This brief looks for the biaxial strain in the (110) plane at which ZnSnP2 (I-42d) has a minimum direct gap of 1.120 eV, to within 0.020 eV. The calculations use r2SCAN and are run with VASP 6.6.1. For reference, the available settings are 0, +1, +2 and +3 %, and no others.

The first run, at +2 %, gives 0.948 eV. The value is below the target, and a single run cannot tell the direction, so we try +3 % next. The result is 0.783 eV. From the last two runs, a linear estimate gives roughly +1.0 %. The next run is at +1 %, the nearest available setting, with a result of 1.111 eV. The result meets the target within the tolerance, which ends the search after three runs.